# The strain along [010] under uniaxial stress at which Al2InSbAs2 (Imm2) has the wanted minimum direct gap

I looked for the strain along [010] under uniaxial stress at which the minimum direct gap of Al2InSbAs2 (Imm2) hits 0.60 eV (tolerance 0.01 eV), using LDA in CP2K 2026.2. Runs are only available at -0.8, 0, +0.8 and +1.6 %.

At 0 % the result is 0.67 eV. Too high, but one run can't show which way to move. A second run at +1.6 %: 0.60 eV. That is close enough, so the search stops after two runs.